We search 8 crystals of two elements for a density of 4.845 g/cm³, within 0.200 g/cm³, running PBEsol in GPAW 26.7.0 on a single candidate at each step.

We already know the mean atomic mass of each candidate. The values follow.

| candidate | structure | mean atomic mass (u) |
|---|---|---|
| TaS2 | P6_3/mmc | 81.7 |
| GaN | P6_3mc | 41.9 |
| TiAl3 | Pmm2 | 32.2 |
| YAu2 | P4/mmm | 160.9 |
| MoS2 | P-3m1 | 53.4 |
| BaH2 | P6_3/mmc | 46.4 |
| Cu3Pd | Cu3Au type | 74.3 |
| PbTe | CsCl type | 167.4 |

The search draws on earlier results for crystals of two elements, which show that a higher mean atomic mass mostly comes with a higher density.

First, we calculate TiAl3 and obtain 3.370 g/cm³. The result lies below the target. We move to a higher mean atomic mass and take MoS2 (53.4 u), which yields 5.124 g/cm³. A straight line through the last two results puts the target at a mean atomic mass of about 50.0 u. Of the remaining candidates, BaH2 comes nearest (46.4 u) and gives 4.715 g/cm³. This crystal is the one the search looks for, so the search ends here.